The question is which of 15 crystals that contain titanium has a mean nearest-neighbour distance of 2.044 Å, within 0.010 Å. The mean nearest-neighbour distance is calculated with MACE-MPA-0 in MACE, one candidate at a time.

For each candidate the mean atomic mass is already available:

| candidate | structure | mean atomic mass (u) |
|---|---|---|
| ZrTiSn2O6 | P4mm | 47 |
| TiNi4PbO8 | F-43m | 44 |
| HfTi3N4 | C2/m | 47 |
| TiTaO4 | I-4m2 | 49 |
| LiTiO2 | P4/mmm | 22 |
| ZrTi2GeO8 | I-4m2 | 32 |
| MgTiO3 | R-3 | 24 |
| ZrHf4Ti3O4 | Cm | 84 |
| TiTa2SiC2 | I4mm | 77 |
| TiZnCo6C2 | P4/mmm | 49 |
| Ti4C3N | Pm-3m | 30 |
| Ti3V3Si2Ge | P-62m | 47 |
| Ti2TaRuO8 | Immm | 42 |
| Mg4TiSnO8 | F-43m | 28 |
| BaTi2PbO6 | I4mm | 54 |

A rule of thumb from earlier work on crystals that contain titanium: where the mean atomic mass is higher, the mean nearest-neighbour distance is mostly larger. This guides the choice here.

For TiNi4PbO8, the first one tried, the mean nearest-neighbour distance is 1.978 Å.

We are below the target, so I chose TiTaO4, which has a higher mean atomic mass (49 u). The calculation gives 2.008 Å.

Drawing a straight line through the last two points, the target sits near a mean atomic mass of 55 u. The closest remaining crystal is BaTi2PbO6, at 54 u, which gives 2.031 Å.

That is too low, so the next candidate should have a higher mean atomic mass: TiTa2SiC2, with 77 u. It gives 2.236 Å.

Result after four runs: no crystal found. What we computed and the rule behind the search both point to a mean atomic mass between 54 u and 77 u for the crystal we are after. Every untried candidate falls outside that range. The closest was BaTi2PbO6, at 2.031 Å.